### A target ionisation energy among films with (11-20) faces

There are 16 films with (11-20) faces to choose from. We look for one with an ionisation energy of 3.73 eV, within 0.09 eV, calculating one candidate at a time with PBEsol in VASP 6.6.1. A separate relaxation with PBE supplied the crystal structures.

The band gap of each candidate has been calculated before. The table that follows reports these results.

| candidate | crystal structure | film | band gap (eV) |
|---|---|---|---|
| Mg4Te3Se(11-20) | P3m1 | 11.3 Å | 2.4 |
| YAlN2(11-20) | R3m | 5.1 Å | 1.0 |
| Cd2TeSe(11-20) | P3m1 | 4.5 Å | 2.2 |
| CaTiTeO2(11-20) | P3m1 | 3.7 Å | 1.6 |
| ZnCd2S3(11-20) | P3m1 | 8.1 Å | 1.8 |
| Al2InN3(11-20) | – | 10 Å, In at the surface | 1.1 |
| ZnSnAsP(11-20) | R3m | 4.1 Å | 1.1 |
| LiScS2(11-20) | R-3m | 5.5 Å | 1.0 |
| Al2GaIn2P5(11-20) | R3m | 8.0 Å | 1.3 |
| AlInP2(11-20) | R3m | 6.1 Å | 0.6 |
| SiGeSn2(11-20) | P3m1 | 4.3 Å, H-capped | 2.1 |
| Al2In3P5(11-20) | R3m | 6.1 Å | 0.7 |
| CaAl2SiPb(11-20) | P3m1 | 8.7 Å | 0.2 |
| InBP2(11-20) | R3m | 7.4 Å | 0.6 |
| KYS2(11-20) | R-3m | 4.1 Å | 3.0 |
| CuAgCl2(11-20) | P3m1 | 7.9 Å | 1.3 |

Earlier results for films with (11-20) faces show that those with a larger band gap mostly have a higher ionisation energy. This trend guides the choice of the next candidate.

We begin with KYS2(11-20), which gives 5.36 eV. Too high a result points to a crystal with a smaller band gap. The choice is Al2InN3(11-20), with 1.1 eV. It yields 5.28 eV. The result exceeds the target. We therefore turn to CaAl2SiPb(11-20), whose band gap of 0.2 eV is smaller. Its value is 3.73 eV. The result falls within the tolerance around the target. This crystal is therefore the one looked for, found after three runs.